At which share of Cd replaced by Zn does the mean nearest-neighbour distance of CdTe (wurtzite) reach 2.6388 Å, within 0.0100 Å? Calculations with bond-order in LAMMPS answer this. Calculations are available only at the following settings: 0, 12.5, 50, 75 and 100 %.

The first run, at 100 %, gives 2.6113 Å. Since the first run already sat at one end of the range of settings and its value was too low, the remaining candidates all lie on one side of it. Of these, 50 % comes next, and it gives 2.6648 Å. Taking the last two runs and joining them with a straight line, we expect the target at roughly 74 %. The closest available setting, 75 %, gives 2.6397 Å. The result lies within the tolerance, so no further runs are needed.